This entry records a search for the biaxial strain in the (0001) plane at which MoS2 (P6_3/mmc) has a minimum direct gap of 1.475 eV, to within 0.020 eV. All runs use LDA in Quantum ESPRESSO 7.5. All calculations start from geometries relaxed with PBE+D3(BJ). Calculations could be carried out only at the following settings: -1, 0, +1 and +2 %.

A first calculation was made at 0 %. It gave 1.699 eV. The value exceeds the target, and one run alone does not indicate the direction. A second run at +2 % gave 1.486 eV. The target is thus met within the tolerance, and the search concludes.